For LiO (P6_3/mmc) I look for the pressure that brings the volume per atom to 7.575 Å³, give or take 0.030 Å³, using BLYP+D3(BJ) in SIESTA. The settings available to me are 0, 1.5, 3, 4.5 and 6 GPa, and no others.

The first setting I try is 0 GPa. Result: 7.849 Å³.

The last result is too high, and pressure lowers the volume per atom. I therefore chose 3 GPa as the next setting. Result: 7.567 Å³.

Close enough to 7.575 Å³. I stop the search after two runs.

For exactly 7.575 Å³, interpolation between the runs gives a setting of about 2.91 GPa.